# Screening crystals of space group Immm for a target Grüneisen parameter

Which of 15 crystals of space group Immm has a Grüneisen parameter of 1.60, within 0.05? The candidates were calculated one at a time with PBEsol in VASP 6.6.1 to answer this. For each candidate, the formation energy is already known from previous calculations and is shown below.

```
candidate,formation energy (eV/atom)
VPd2,-0.305
NiW2B2,-0.500
Rb6Te2Se,-1.005
Hf2TiC3,-0.949
NbPt2,-0.741
TaPd2,-0.487
Sr2CuO3,-2.186
Al8Ru3Os,-0.636
HfGe3O8,-2.181
SiSn3O8,-1.952
NiCu2,0.018
NbPd2,-0.461
WGe3O8,-1.764
Si3GeO8,-2.546
Mg5Se4S,-1.303
```

Earlier results for crystals of space group Immm show that those with a higher formation energy mostly have a larger Grüneisen parameter, and this guided the choice of candidates. The first calculation, for NiCu2, gives a Grüneisen parameter of 1.95. Since the result lies above the target, the next candidate has a lower formation energy. It is Al8Ru3Os, at -0.636 eV/atom, and it gives 1.71. A linear estimate from the two latest results places the target near a formation energy of -0.936 eV/atom, so Hf2TiC3, whose formation energy of -0.949 eV/atom is the closest among those remaining, is next. It gives 1.62. This is the crystal the search was looking for, so no further candidates were examined.